**Setting the biaxial strain in the (001) plane to hit a target minimum direct gap for ZrHfGe2O8 (Pmmm)**

I looked for the biaxial strain in the (001) plane at which ZrHfGe2O8 (Pmmm) has a minimum direct gap of 0.539 eV, within 0.020 eV. The runs used PBE in CP2K. The calculations can only be done at -1, 0, +1 and +2 %, so those are the values to pick from.

First I tried 0 %. The result was 0.822 eV. That was above the target, and one run can't show the direction. A second run at +1 % gave 0.675 eV. From the last two runs, a linear estimate gives roughly +1.9 %. So I ran +2 %, the nearest setting. That gave 0.527 eV. This lies within the tolerance of the target. The search took three runs.